Calculations with PBEsol in the unnamed plane-wave code determine at which strain along [100] under uniaxial stress the Fermi velocity of Zr2CN (P4/mmm) reaches 8.039 ×10⁵ m/s, to within 0.020 ×10⁵ m/s. Only the settings 0, +0.75, +1.5 and +2.25 % can be computed.

Starting at 0 %, the value is 8.092 ×10⁵ m/s.

The opening run, at an extreme setting, gave too high a value. That leaves settings on a single side. Next is +0.75 %, with a result of 8.000 ×10⁵ m/s.

The search ends without a match. The neighbouring settings 0 % and +0.75 % give results on either side of 8.039 ×10⁵ m/s, both outside the tolerance. +0.75 % comes closest, with 8.000 ×10⁵ m/s. Linear interpolation puts the target at about +0.43 %.